## Matching a required transverse speed of sound within crystals of space group I4/mmm

Goal: pick, from 12 crystals of space group I4/mmm, a crystal with a transverse speed of sound of 5.30 km/s within 0.10 km/s. The transverse speed of sound comes from r2SCAN runs in the unnamed code, one candidate at a time.

The table below lists the mean nearest-neighbour distance of each candidate from earlier calculations.

```
candidate  mean nearest-neighbour distance (Å)
La3Te2S                                  3.000
ThAl8Cu4                                 2.631
Zn2AlCu5                                 2.555
HfTi2CN2                                 2.121
TiAl3                                    2.742
Zr2HfCN2                                 2.289
YSc2InAs4                                2.809
Ti2MoCN2                                 2.120
ZrV2C3                                   2.050
TiW2                                     2.711
NbMo2                                    2.748
ZrCo2Si2                                 2.356
```

Within crystals of space group I4/mmm, a larger mean nearest-neighbour distance mostly means a lower transverse speed of sound, as earlier results show. This trend steers the selection.

Starting with ZrCo2Si2, we obtain 4.36 km/s. Too low. The next choice is HfTi2CN2, with a smaller mean nearest-neighbour distance of 2.121 Å, and it returns 4.89 km/s. The value undershoots, so we select ZrV2C3, whose mean nearest-neighbour distance of 2.050 Å is smaller. This gives 5.45 km/s. A linear estimate places the target at about 2.069 Å in mean nearest-neighbour distance, so we run Ti2MoCN2, whose mean nearest-neighbour distance of 2.120 Å is nearest. The result is 5.36 km/s. The result lies within the tolerance, so this is the crystal we look for, found after four runs.